Using PBE in VASP 6.6.1, I calculate the electronic permittivity of 10 crystals that contain thallium one by one until one comes to 3.063, within 0.200.

Before starting, I list the band gap of the candidates, which earlier calculations have already provided.

| candidate | band gap (eV) |
|---|---|
| TlI (CsCl type) | 1.82 |
| Tl2IBr (P4/mmm) | 1.98 |
| VTl3Se4 (I-43m) | 1.56 |
| CsTlBrCl (P4mm) | 2.99 |
| Tl2SnCl6 (Fm-3m) | 2.46 |
| NaTiTlF6 (F-43m) | 3.75 |
| KTlI2 (P4/mmm) | 2.60 |
| HfTl2As2S6 (P-3) | 1.64 |
| CsTlHBr (P4mm) | 1.82 |
| InTlF6 (R-3) | 2.67 |

I choose the candidates using a trend from earlier results: among crystals that contain thallium, the electronic permittivity is mostly lower where the band gap is larger.

1. My first calculation is for Tl2SnCl6, which gives 3.513.
2. Since the value is too high, I move to KTlI2, whose band gap is larger at 2.60 eV. The result is 4.555.
3. The result for KTlI2 moved away from the target, against the rule of thumb, so band gap is not all that counts. I continue the search. I need a lower value, so I go to a crystal with a larger band gap. For CsTlBrCl, with 2.99 eV, I get 3.186.

This is the crystal I was looking for, so the search ends after three runs.